AlP (zinc blende): finding the share of Al replaced by Ga that gives a chosen density

Using PET-OMat-S in UPET 0.3.1, I searched for the share of Al replaced by Ga that brings the density of AlP (zinc blende) to 2.69 g/cm³, within 0.09 g/cm³. The available settings are 0, 25, 50, 75 and 100 %. No runs are possible between or beyond these values.

I started at 75 %, which gave 3.58 g/cm³. The result lies above the target, but one run says nothing about the direction, so I added a run at 25 %. That gave 2.73 g/cm³. Since this lies within the tolerance, no further runs were needed. The search took two runs in total.